# Finding a crystal with a given volume per atom among crystals that contain lead

The task is to find, among 15 crystals that contain lead, one with a volume per atom of 11.199 Å³, within 0.600 Å³. Candidates are calculated one after another with SevenNet-l3i5 in SevenNet 0.13.0. The table gives the known mean atomic mass of every candidate.

```
candidate	structure	mean atomic mass (u)
CaTi2PbTeO5	Amm2	55
K2Pb2CS	P3m1	89
Ti2SnPb3O9	P4mm	65
ZnPbTeSe	R3m	120
LaAlPbO4	I4mm	62
BaZrNbPbO6	Pmm2	62
Ag3Pb	Fm-3m	133
NbFePb2O6	P4/mmm	66
ZrTi2Pb3O9	P4/mmm	64
ZrNbSnPbO6	Imm2	61
Li2PbTeO6	R3	44
SrTi2PbO6	P-6m2	49
Zn4PbTe2Se3	R3m	96
HfSnPb2O6	R3m	81
ZrNbPb2O6	P4mm	69
```

For crystals that contain lead, earlier results suggest that the volume per atom is mostly larger where the mean atomic mass is higher. We use this as a guide. We start with CaTi2PbTeO5, which gives 18.072 Å³. The result is too high. Going to a lower mean atomic mass leads us to Li2PbTeO6 (mean atomic mass 44 u), with a result of 11.433 Å³. This matches the target of 11.199 Å³ within the tolerance, so this crystal is the one we were looking for, found after two runs.